This section finds the pressure giving TiC (rock salt) a volume per atom of 9.54 Å³, within 0.01 Å³, using LDA calculations in CP2K 2026.2. No runs are provided outside the set 0, 3, 6 and 9 GPa.

A first calculation at 0 GPa gives 9.64 Å³.

Value so far: too high. Physically, pressure lowers the volume per atom. The search therefore moves to 3 GPa, with the result 9.54 Å³. That lies within the tolerance, so no further runs are made.